## Selecting one of the crystals of two elements by its mean nearest-neighbour distance

Which of the 12 crystals of two elements has a mean nearest-neighbour distance within 0.0400 Å of 2.8944 Å? I calculated the candidates in turn with MACE-MPA-0, using MACE 0.3.16. For guidance, the table gives the known mean atomic mass of every candidate.

```json
[
  {"candidate": "CaBi3 (Cu3Au type)", "mean atomic mass (u)": 166.75},
  {"candidate": "TaW (Cmme)", "mean atomic mass (u)": 182.39},
  {"candidate": "TiO2 (rutile)", "mean atomic mass (u)": 26.62},
  {"candidate": "WSi2 (I4/mmm)", "mean atomic mass (u)": 80.00},
  {"candidate": "Ag4Sn (Ccce)", "mean atomic mass (u)": 110.04},
  {"candidate": "BP (wurtzite)", "mean atomic mass (u)": 20.89},
  {"candidate": "CuF2 (P4_2/mnm)", "mean atomic mass (u)": 33.85},
  {"candidate": "Co3Ni (P4/mmm)", "mean atomic mass (u)": 58.87},
  {"candidate": "MoB2 (I4_1/amd)", "mean atomic mass (u)": 39.19},
  {"candidate": "CaSi (NiAs type)", "mean atomic mass (u)": 34.08},
  {"candidate": "HfV (CsCl type)", "mean atomic mass (u)": 114.72},
  {"candidate": "Zr2N (CdI2 type)", "mean atomic mass (u)": 65.48}
]
```

Earlier results for crystals of two elements show that those with a higher mean atomic mass mostly also have a larger mean nearest-neighbour distance, and this is used to guide the choice of candidates. The first candidate is Ag4Sn, with a calculated mean nearest-neighbour distance of 2.8273 Å. Since the result is below the target, I chose a crystal with a higher mean atomic mass, namely HfV (114.72 u), which gave 2.8672 Å. The result agrees with 2.8944 Å, which identifies this crystal as the one sought.